## Finding the strain along [0001] under uniaxial stress that gives ScAlN2 (R3m) a chosen c-axis lattice thermal conductivity at 300 K

At which strain along [0001] under uniaxial stress does the c-axis lattice thermal conductivity at 300 K of ScAlN2 (R3m) reach 50.5 W/(m K), within 0.1 W/(m K)? This section answers the question with PET-MAD-S 1.6 calculations in UPET. The set of allowed settings is limited to 0, +1, +2 and +3 %.

The search begins with a run at 0 %, which gives 51.8 W/(m K). The first run was made at an extreme setting, and the result was above the target. This leaves settings on one side only. We therefore try +1 % next and obtain 51.4 W/(m K).

A linear estimate from the last two runs puts the target near +3.3 %. The nearest setting we can use is +3 %. It gives 49.1 W/(m K). The last two runs define a straight line, which crosses the target at about +1.8 %. At +2 %, the nearest available setting, the result is 50.5 W/(m K). This meets the tolerance, and the search finishes.